Which of 9 crystals of space group Cm has a bulk modulus of 62.80 GPa, within 6.00 GPa? We calculated the bulk modulus with PET-OMat-S in UPET, one candidate at a time.

The table below lists the volume per atom of each candidate from earlier calculations.

```
candidate      volume per atom (Å³)
CoCu                         11.354
Cu2AuAsSe3S                  22.671
Pb4Se3S5                     28.284
SiGe5C4                      13.527
TaNbAsP                      16.878
Nb4VC2N3                     10.845
Ba4Y2ScGaSe10                30.556
Mg3Zn3Se5S                   24.640
Al3InBi3As                   32.208
```

We guided the choice by a trend seen in earlier results for crystals of space group Cm. Those with a larger volume per atom mostly show a lower bulk modulus.

For TaNbAsP, the first candidate, the bulk modulus is 180.72 GPa. The value is too high. The next candidate, Pb4Se3S5, has a larger volume per atom of 28.284 Å³ and gives 26.55 GPa. The linear estimate for the volume per atom is 25.602 Å³. Among those left, Mg3Zn3Se5S is closest, at 24.640 Å³. Its value is 50.75 GPa. A straight line through the last two results points to a volume per atom near 22.826 Å³. The nearest candidate left is Cu2AuAsSe3S (22.671 Å³), and it gives 59.59 GPa. The result lies within the tolerance. This crystal is the one sought for a target of 62.80 GPa, found after four runs.